We want the biaxial strain in the (001) plane that brings the volume per atom of ZnTe (zinc blende) to 29.38 Å³. A deviation of up to 0.02 Å³ is accepted. The runs use PBE, in VASP 6.6.1. We can only run the calculations at -1.5, -1, -0.5 and 0 %.

At -1 %, the starting point, the value is 29.22 Å³. So far the value is too low. Since stretching a crystal usually gives it more volume, the search moves to 0 %. The result is 29.50 Å³. A straight line through the last two runs reaches the target at about -0.43 %. The nearest setting available is -0.5 %. It gives 29.37 Å³. That is close enough to 29.38 Å³. The search stops after three runs.